To find which of 12 crystals that contain caesium reaches a maximum zone-centre phonon frequency without LO shift of 312.83 cm⁻¹, to within 20.00 cm⁻¹, the candidates go through PET-MAD-S 1.6 calculations in UPET one at a time.

The table shows the volume per atom for every candidate, taken from earlier calculations.

```
candidate  structure  volume per atom (Å³)
CsTlBr2        P-3m1                 42.54
CsCdI2Br        Pmmm                 38.87
Cs3RbI4        Im-3m                 47.48
Cs2SeBrF6      Fm-3m                 22.63
Cs2SiTe4         P-1                 44.74
Cs4SnS4        P-43m                 38.37
CsKHfF6         P3m1                 17.74
CsY2CuS4        Cmcm                 24.35
CsSnAs        P6_3mc                 36.13
CsSbI4          Cmmm                 54.90
Cs2RbYF6       Fm-3m                 22.35
Cs3RbF4        Im-3m                 23.07
```

Among crystals that contain caesium, a larger volume per atom has mostly gone with a lower maximum zone-centre phonon frequency without LO shift in earlier results, and the search uses this to pick candidates.

The first candidate is CsTlBr2, with a maximum zone-centre phonon frequency without LO shift of 92.02 cm⁻¹. That is too low, so the next candidate should have a smaller volume per atom: CsY2CuS4, at 24.35 Å³. It gives 327.46 cm⁻¹. That is close enough to the target to end the search, after two runs, with this crystal.